**Screening crystals with the half-Heusler structure for a given density**

Among 9 crystals with the half-Heusler structure, we look for a density of 8.9 g/cm³ within 0.2 g/cm³, calculating one candidate after another with PET-MAD-S 1.6 in UPET. The mean atomic masses of the candidates, known in advance, are:

\begin{tabular}{lr}
\hline
candidate & mean atomic mass (u) \\
\hline
ZnHF & 28 \\
LuAuSn & 164 \\
ZrRuTe & 107 \\
ScCuSn & 76 \\
InAgAu & 140 \\
BaHF & 52 \\
NiSiGe & 53 \\
LiZnP & 34 \\
LiScSn & 57 \\
\hline
\end{tabular}

Candidates are chosen using a trend seen in earlier results for crystals with the half-Heusler structure. Those with a higher mean atomic mass mostly show a higher density. First, BaHF: the result is 4.3 g/cm³. To raise the value, the next candidate has a higher mean atomic mass. This is InAgAu at 140 u, giving 10.4 g/cm³. From the last two results, a linear estimate points to a mean atomic mass of roughly 118 u. Among those left, ZrRuTe is closest with 107 u. It returns 8.5 g/cm³. Status: no match found. The rule guiding the search, together with the results so far, puts the required mean atomic mass between 107 u and 140 u. None of the candidates not yet computed lies there. Closest result: ZrRuTe, with 8.5 g/cm³.